The question is this. At which strain along [11-20] under uniaxial stress does the mean nearest-neighbour distance of Hf3Te2SeS3 (P31m) reach 2.6197 Å, within 0.0010 Å? Calculations with PBE+D3(BJ) in VASP 6.6.1 will answer it. Calculations are available only at the following settings: -2, -1, 0, +1 and +2 %.

At -2 %, the starting point, the value is 2.6107 Å. The current value is too low. We recall that stretching a crystal usually moves its atoms apart. This points to -1 % as the next setting, and the calculation gives 2.6165 Å. A straight line through the two latest results suggests about -0.4 %. Since 0 % is the nearest setting, we run there. It gives 2.6224 Å. Neither -1 % nor 0 % gives a result within the tolerance, although the target of 2.6197 Å lies between them. No other setting lies in between. The closest result is 2.6224 Å, from 0 %. A straight line between the two points meets the target near -0.5 %.